### Which of the films with (11-20) faces has the electron affinity we want?

There are 15 films with (11-20) faces to choose from, and the target is an electron affinity of 1.6 eV, within 0.1 eV. Each candidate gets its own PBE calculation in GPAW 26.7.0. The atoms sit where a prior relaxation with PBEsol placed them. Each candidate's band gap has been calculated before, and the values are listed below.

```
candidate            crystal structure                    film  band gap (eV)
LiAlO2(11-20)                     R-3m                   4.2 Å           2.52
Zn2TeSe(11-20)                    P3m1                   8.3 Å           1.99
Cd2PI(11-20)                      P3m1                   6.5 Å           1.55
Al2BiAs(11-20)                    P3m1                   4.2 Å           1.59
BaPbS2(11-20)                     R-3m                   4.3 Å           2.57
Sn2PbTe2Se(11-20)                 P3m1                   8.8 Å           0.70
Y2ScBiN4(11-20)                      –  8 Å, Bi at the surface           1.30
Al2InAs3(11-20)                   P3m1                   6.2 Å           0.37
Ga3AsP2(11-20)                    P3m1                   7.8 Å           1.13
Cd3Ge5Pb2N10(11-20)                  –  8 Å, Pb at the surface           0.48
Ga2SbP(11-20)                     P3m1                   6.1 Å           0.35
LiAg2BrCl2(11-20)                 P3m1                   5.8 Å           2.13
ZnCdSe2(11-20)                     R3m                   8.3 Å           1.63
AlIn2As3(11-20)                   P3m1                   6.3 Å           0.44
CdHgTeS(11-20)                    P3m1                   6.6 Å           1.41
```

A useful pattern holds for films with (11-20) faces in earlier results: a larger band gap mostly comes with a smaller electron affinity.

First up is AlIn2As3(11-20), with a result of 4.5 eV.

Above the target, then. Next in line is BaPbS2(11-20), chosen for its larger band gap of 2.57 eV, and it gives 1.6 eV.

That matches the target of 1.6 eV, so this crystal is the one sought.